We search among 15 crystals that contain titanium for one with a formation energy of -1.2218 eV/atom. A difference of 0.1000 eV/atom is allowed. Each candidate is calculated in turn with PBE in SIESTA.

We already have the volume per atom for all candidates from earlier calculations. They are listed below.

| candidate | volume per atom (Å³) |
|---|---|
| TiTaC (R3m) | 13.6 |
| TiVSi2 (Pmm2) | 13.9 |
| Ti2Pd3 (Cmcm) | 15.7 |
| Hf4TiN5 (C2/m) | 11.4 |
| Ti3PtGe4 (Pm) | 16.7 |
| ZrHf2TiO8 (P2) | 13.8 |
| Hf2Ti3SiCN3 (Imm2) | 13.0 |
| TiCu2Mo (P-6m2) | 14.3 |
| TiInO3 (cubic perovskite) | 12.1 |
| Sr2TiTaO6 (P4/mmm) | 12.9 |
| TiCoRhRu (Pmmm) | 13.4 |
| TiMoC (P3m1) | 12.7 |
| Ti2VW3N6 (Imm2) | 9.8 |
| ZrHfTiWSi8 (P2) | 15.1 |
| ScTiBi2O6 (R3) | 13.3 |

For crystals that contain titanium, earlier results link volume per atom and formation energy. Where the volume per atom is larger, the formation energy is mostly higher too. This helps us pick candidates. First we calculate ZrHfTiWSi8. Its formation energy is -0.4622 eV/atom. This is too high. So we pick a crystal with a smaller volume per atom: TiVSi2, with 13.9 Å³. It gives -0.4207 eV/atom. The result for TiVSi2 moved away from the target, against the rule of thumb. So the volume per atom is not all that counts. We continue the search. Since the value is above the target, Sr2TiTaO6 is chosen for its smaller volume per atom (12.9 Å³). Result: -3.1885 eV/atom. The straight line through the last two results reaches the target at a volume per atom of about 13.6 Å³, and TiTaC (13.6 Å³) is closest among those left. It gives -0.6324 eV/atom. Linear estimate puts the volume per atom at about 13.4 Å³, so TiCoRhRu (13.4 Å³) is next. It gives -0.3430 eV/atom. Against the rule of thumb, TiCoRhRu takes us away from the target. The volume per atom is not the only factor. The search continues. As the value exceeds the target, a crystal with a smaller volume per atom is chosen next. This is Hf2Ti3SiCN3, at 13.0 Å³, and the result is -1.2827 eV/atom. This crystal meets the target of -1.2218 eV/atom. The search ends after six runs.